Locating a specified mean nearest-neighbour distance among crystals of three elements

The search covers 11 crystals of three elements. Target: a mean nearest-neighbour distance of 2.45 Å, tolerance 0.03 Å. Each candidate is calculated separately with MACE-MPA-0 in MACE 0.3.16.

The table below gives the mean atomic mass of every candidate, which is known beforehand.

| candidate | structure | mean atomic mass (u) |
|---|---|---|
| Co2SeS | P-6m2 | 57.2 |
| Hf4Co4Si7 | I4/mmm | 76.4 |
| BaMn2As2 | I4/mmm | 79.4 |
| In4Ni3Pt | R3 | 103.8 |
| KAsF6 | R-3 | 28.5 |
| Ni8SiGe3 | Imm2 | 59.6 |
| ZnBe5O6 | P31m | 17.2 |
| TiIn2Ag | P3m1 | 96.3 |
| CrPbO4 | Cmmm | 53.9 |
| K2ZnO2 | Immm | 35.1 |
| Ti4AlGa3 | Pmmm | 53.5 |

For crystals of three elements, earlier results show that those with a higher mean atomic mass mostly have a larger mean nearest-neighbour distance. The next candidate is chosen on this basis. Starting with Ni8SiGe3, the calculated mean nearest-neighbour distance is 2.37 Å. To raise the value, a crystal with a higher mean atomic mass is taken: Hf4Co4Si7, at 76.4 u. Its result is 2.46 Å. This crystal is the one sought. The search is complete.